Calculations with r2SCAN in VASP are used to find the strain along [100] under uniaxial stress at which the mean nearest-neighbour distance of NbOsO4 (Cmmm) equals 2.005 Å within 0.001 Å. Runs are restricted to -1, 0, +1 and +2 %, and the search is confined to these settings.

Starting at 0 %, the result is 2.009 Å.

It is known that stretching a crystal usually moves its atoms apart. Because the current value is too high, the next run used −1 % and obtained 2.005 Å. This is within the tolerance. The search is complete after two runs.